To find the strain along [100] under uniaxial stress that brings the transverse strain of ZrTaNbN3 (Amm2) to 0.42 % (within 0.04 %), I ran a series of PET-OMat-S calculations with UPET 0.3.1. Only the following settings are available for the runs: -1.5, -0.75, +0.75 and +1.5 %.

The run at +0.75 % is the starting point, and it yields -0.20 %. The value so far is too low. Since a crystal that is stretched in one direction usually shrinks across it, the next setting to try is -0.75 %, and that gives 0.20 %. Fitting a straight line to the last two runs suggests -1.57 %. The closest setting on offer is -1.5 %, and the result is 0.40 %. So -1.5 % does it, with 0.40 %. That took three runs in total.